This memo describes a search among 12 crystals of space group Pmn2_1 for a crystal whose density is 4.6 g/cm³, within 0.3 g/cm³. Each candidate is calculated in turn with PBEsol in VASP. Each candidate's mean atomic mass is already available and is shown in the table below.

```json
[
  {"candidate": "AgAsF4", "mean atomic mass (u)": 43.13},
  {"candidate": "MnGaFeBi", "mean atomic mass (u)": 97.37},
  {"candidate": "KLaSi2O6", "mean atomic mass (u)": 33.02},
  {"candidate": "TaNbO5", "mean atomic mass (u)": 50.55},
  {"candidate": "Ba2CdHgTe4", "mean atomic mass (u)": 137.26},
  {"candidate": "Mn2S3O", "mean atomic mass (u)": 37.01},
  {"candidate": "Ba2CdHgO4", "mean atomic mass (u)": 81.46},
  {"candidate": "Li3VO4", "mean atomic mass (u)": 16.97},
  {"candidate": "CuAgAs2S2", "mean atomic mass (u)": 64.23},
  {"candidate": "Zn3MoN4", "mean atomic mass (u)": 43.51},
  {"candidate": "TiIrGe2", "mean atomic mass (u)": 96.34},
  {"candidate": "OsSnTe", "mean atomic mass (u)": 145.51}
]
```

Among crystals of space group Pmn2_1, a higher mean atomic mass has mostly gone together with a higher density in earlier results, and the search uses this to choose the next candidate. Starting with OsSnTe, the calculated density is 11.2 g/cm³. Since the value is too high, the next choice is AgAsF4, with a lower mean atomic mass of 43.13 u. The result is 5.6 g/cm³. From the last two results, a straight line reaches the target at a mean atomic mass of roughly 24.85 u. The remaining candidate closest to this is Li3VO4, at 16.97 u, and it gives 2.7 g/cm³. A straight line through the last two results puts the target at a mean atomic mass of about 34.11 u. Of the candidates left, KLaSi2O6 comes nearest, at 33.02 u, and it gives 3.5 g/cm³. Since the value is too low, the next choice is Mn2S3O, with a higher mean atomic mass of 37.01 u. The result is 4.0 g/cm³. Summary of the search: no match was found. The mean atomic mass of the wanted crystal is expected to lie between 37.01 u and 43.13 u, based on the values obtained so far and the selection rule. The untried candidates all fall outside this range. The closest computed value is 4.0 g/cm³, for Mn2S3O.